### Finding the biaxial strain in the (0001) plane at which HfS2 (CdI2 type) reaches a given strain normal to the plane

At which biaxial strain in the (0001) plane does the strain normal to the plane of HfS2 (CdI2 type) reach -0.8 %, within 0.1 %? Calculations with LDA in GPAW answer this. The calculations are limited to -2, -1, +1 and +2 %.

The run at +1 % comes first and gives -0.4 %.
With the value too high and given that a crystal that is stretched in a plane usually gets thinner across it, the search continues at +2 %: -0.8 %.
This lies close enough to the target of -0.8 %, and the search is complete after two runs.